**Control of the strain normal to the plane of W3MoSe8 (P-6m2) by the biaxial strain in the (0001) plane**

We ask at which biaxial strain in the (0001) plane the strain normal to the plane of W3MoSe8 (P-6m2) reaches -0.13 % within 0.03 %, and answer this with GFN1-xTB calculations in tblite. We compute this quantity only at -1, -0.5, +0.5 and +1 %.

At -0.5 %, the calculation yields 0.12 %. With the current value too high, we turn to +1 %, because a crystal that is stretched in a plane usually gets thinner across it. This run yields -0.31 %. Drawing a straight line through the two latest results places the target at about +0.37 %. At the nearest setting, +0.5 %, we find -0.15 %. With this value inside the tolerance around the target of -0.13 %, the search concludes.